For Ba4ZrHfTi2O12 (I4/mmm), the aim is a density of 6.67 g/cm³ within 0.01 g/cm³, reached by varying the biaxial strain in the (001) plane. The runs use PBEsol in VASP 6.6.1. Runs can be carried out at -0.5, 0, +0.5 and +1 %, and at no other setting.

At +0.5 %, the initial run gives 6.72 g/cm³.

It is known that stretching a crystal usually lowers its density. As the result so far is too high, the search moves to +1 %, where the value is 6.68 g/cm³.

The target of 6.67 g/cm³ is thereby met within the tolerance, and the search ends after two runs.